Finding a suitable elastic constant C44 among crystals that contain lanthanum

The task is to find, among 10 crystals that contain lanthanum, a crystal whose elastic constant C44 is 40.44 GPa, to within 2.00 GPa. Each candidate is calculated in turn with SevenNet-0 in SevenNet 0.13.0.

We begin with what is already known. Earlier calculations provide the formation energy for every candidate, and these values are collected here.

```
candidate	formation energy (eV/atom)
LaY (P3m1)	0.0150
LaGdP2O8 (I-4m2)	-3.0456
LaSc2AlO6 (P-3m1)	-3.1120
LaLuYAlO6 (R3)	-3.3256
LaNbSi2O8 (I-4m2)	-2.7773
La4BiSb (I4mm)	-0.8338
LaCuO2 (P6_3/mmc)	-2.3718
LaAgO2 (R-3m)	-2.2379
LaY4As5 (R-3m)	-1.5547
NaLaTi2O6 (Fm-3m)	-3.0446
```

Earlier results for crystals that contain lanthanum show that those with a higher formation energy mostly have a lower elastic constant C44, and this guides the choice of candidates. We begin with LaGdP2O8. Its elastic constant C44 comes out as 45.71 GPa. This is too high, so a crystal with a higher formation energy comes next: LaNbSi2O8, with −2.7773 eV/atom. It gives 39.62 GPa. This matches the target within the tolerance, so this crystal is the one we were looking for.